This part of the work searches over share of Ge replaced by Si for GeP (single layer) until its lattice parameter a matches 3.602 Å to within 0.004 Å, using PBEsol calculations in GPAW. The available settings are 0, 16.7, 66.7, 83.3 and 100 %, and nothing in between can be run.

First up is the run at 16.7 %, which gives 3.594 Å.

Too low so far. To see which way the value moves, we ran a second point at 0 % and got 3.613 Å.

No setting meets the tolerance. The neighbours 0 % and 16.7 % bracket the target of 3.602 Å, with 16.7 % nearer at 3.594 Å. Drawing a straight line between their results, we would expect 3.602 Å at about 10 %.